Which pressure gives HgTe (P6_3/mmc) the wanted volume per atom

To find the pressure at which the volume per atom of HgTe (P6_3/mmc) is 32.734 Å³, within 0.080 Å³, I ran a series of calculations with PBEsol in the unnamed plane-wave code. The settings open to us are 0, 0.5, 1 and 2 GPa, and no other values can be run.

My starting point was 0 GPa, and the result there was 33.617 Å³.

The value so far was too high, and since pressure lowers the volume per atom, the next setting had to lie on the side that corrects this. I chose 0.5 GPa, which gave 33.103 Å³.

Drawing a straight line through the last two results puts the target at roughly 0.86 GPa. The closest setting I could use was 1 GPa, and there the result was 32.685 Å³.

Since this lies within the tolerance, the search was complete after three runs.